The task is to find the strain along [001] under uniaxial stress that gives Si8Ge3C5 (Cm) a transverse strain of 0.28 % within 0.06 %. Each run is an r2SCAN calculation in VASP 6.6.1. Calculations can only be done at -2.4, -1.2, +1.2 and +2.4 %.

Starting at +2.4 %, the result is -0.69 %. So far the value is too low. The next setting follows from the fact that a crystal that is stretched in one direction usually shrinks across it, which points to +1.2 %. Its result is -0.36 %.

From the last two runs, a linear estimate lands at about -1.1 %. At -1.2 %, the closest setting available, the result is 0.30 %. That result is within the tolerance of the target, which ends the search.